Finding the biaxial strain in the (0001) plane that gives WMoSe4 (P-6m2) a chosen band gap

Here we search for one setting. What biaxial strain in the (0001) plane brings the band gap of WMoSe4 (P-6m2) to 0.74 eV? We accept any result within 0.01 eV. The runs use GPAW 26.7.0 with WC. Keep in mind where the structures come from. They were relaxed earlier with PBE+D3(BJ). The available settings are -1.2, 0, +1.2 and +2.4 %. No values in between can be computed here.

We start at 0 %. The result is 0.76 eV. The value is above the target. With a single point we cannot yet see the direction. We try +2.4 %. The result is 0.68 eV. Now the target is bracketed. It falls between the values at 0 % and +2.4 %. We run at +1.2 %, in between. The result is 0.74 eV. That meets the tolerance. No further runs are needed.